I am searching for the biaxial strain in the (010) plane that brings the density of InCuAg4Sn2 (Pm) to 8.91 g/cm³, within 0.01 g/cm³. Each run is a PET-OMat-S calculation in UPET. The settings open to me are -3, -2, -1 and 0 %, and nothing else.

Run 1 at 0 %: 8.78 g/cm³.

Result is too low. From physics, stretching a crystal usually lowers its density. Next I ran -2 %, and it gave 8.91 g/cm³. That matches 8.91 g/cm³ within tolerance. Done.